Goal: find the strain along [1-100] under uniaxial stress at which the transverse strain of Ga3In3AsP5 (P3m1) reaches -0.475 %, within 0.050 %. Calculations with PBEsol in VASP are used to answer this. Of all possible settings, only -2, -1, +1 and +2 % can be used in a run.

First run at -2 %: 0.523 %.

Result too high at this point. It is known that a crystal that is stretched in one direction usually shrinks across it. Following that, +1 % was tried and gave -0.253 %.

From the last two runs, a linear estimate gives roughly +1.9 %. The closest setting that can be run is +2 %, and it yields -0.501 %.

This meets the tolerance. Search finished.